Locating a target Debye temperature among crystals of space group Imm2

Which of 11 crystals of space group Imm2 has a Debye temperature of 634 K, within 10 K? We answer this by calculating candidates one by one with PET-MAD-S 1.6+D3(BJ) in UPET. We already know the mean atomic mass of every candidate, as the table below shows.

| candidate | mean atomic mass (u) |
|---|---|
| Y2Sc3In2N7 | 45.74 |
| Al2Ga3Sb3As2 | 77.83 |
| In3SbAsP | 95.35 |
| AlGa2Sb2As | 80.81 |
| Ga3SbAsP | 72.80 |
| Ta2Nb4AsP5 | 80.28 |
| Al5SbAs3P | 51.24 |
| Zn5Hg2Te6Se | 112.33 |
| LuScInN3 | 62.79 |
| Mg5Hg2Te6Se | 97.66 |
| Al3SbAsP | 51.43 |

Earlier results for crystals of space group Imm2 show that those with a higher mean atomic mass mostly have a lower Debye temperature. This guides the choice of the next candidate. Starting with Ta2Nb4AsP5, we obtain 456 K. This is too low, so we turn to a crystal with a lower mean atomic mass: Al3SbAsP, with 51.43 u. It gives 369 K. Here the rule of thumb fails: Al3SbAsP lies further from the target, which shows that the mean atomic mass is not the only factor. Since the result is too low, we move to Y2Sc3In2N7, whose mean atomic mass of 45.74 u is lower. Its result is 627 K. This crystal is the one we were looking for, found after three runs.